# Solution: tuning the minimum direct gap of GaBP2 (R3m) through the biaxial strain in the (0001) plane

I want the biaxial strain in the (0001) plane at which GaBP2 (R3m) has a minimum direct gap of 2.11 eV, to within 0.02 eV. To find it, I run HSE06@PBE calculations in GPAW 26.7.0. I did not relax the structures again, as this had been done beforehand with PBE. For the calculations, I am limited to -2, -1, 0, +1 and +2 %.

Starting at -2 %, I get 2.19 eV. Starting from the extreme setting gave a value that is too high, so I move inward to -1 %. The result is 2.10 eV. I am now within the tolerance of the target and stop after two runs. I estimate by interpolation between the runs that exactly 2.11 eV corresponds to about -1.11 %.